### Searching crystals that contain lead for a chosen maximum atomic spin moment

Here are 8 crystals that contain lead. We want one whose maximum atomic spin moment comes to 3.558 μB, within 0.100 μB. Candidates are calculated one after another with PBE+U in GPAW 26.7.0. The atomic positions and cells come from an earlier relaxation with PBEsol.

Earlier calculations already give the density of states near the Fermi level of each candidate. The table below lists them.

```
candidate  structure  DOS within 0.2 eV of the Fermi level (states/eV per atom)
VPb2SbO6        Amm2                                                      0.139
CaFePb2O4       Pmmm                                                      0.070
ZnCu2PbO4      P-3m1                                                      0.858
CdFePb2O4       Pmmm                                                      0.086
Fe2SnPbO6      Fm-3m                                                      0.280
NbFePb2O6     P4/mmm                                                      0.029
CaVPbO4         I4mm                                                      0.173
CuWPb2O6       Fm-3m                                                      0.192
```

For crystals that contain lead, the density of states near the Fermi level and the maximum atomic spin moment tend to move in opposite directions. Earlier results show that a higher density of states near the Fermi level mostly means a smaller maximum atomic spin moment. The search follows that hint.

1. The first calculation is for VPb2SbO6. It yields 1.702 μB.
2. The result is too low. The next pick is NbFePb2O6, with a lower density of states near the Fermi level of 0.029 states/eV per atom. It returns 4.162 μB.
3. By a linear estimate, the target sits at a density of states near the Fermi level of about 0.056 states/eV per atom. The best match left is CaFePb2O4, whose density of states near the Fermi level is 0.070 states/eV per atom. The calculation gives 3.562 μB.

It lies within the tolerance, so this is the crystal that was sought. The search took three runs.